The pressure required for a chosen Grüneisen parameter in PbTiO3 (P4mm)

In this exercise, the pressure is varied until the Grüneisen parameter of PbTiO3 (P4mm) equals 0.948 within 0.040. The values are calculated with PET-OMAD-S using UPET 0.3.1. Runs may be carried out at 0, 5, 10 and 20 GPa, and at no other settings.

At 0 GPa, the initial run gives 0.145.

The first run was placed at one end of the range of settings, and its result came out too low. Only settings on one side are left to try, so the search moves to 10 GPa, which gives 0.336.

The last step went in the right direction but not far enough, so we go further, to 20 GPa. This gives 0.973.

This value is close enough to 0.948, and the search is complete after three runs.

For reference, interpolation between the runs gives about 19.61 GPa as the setting for exactly 0.948.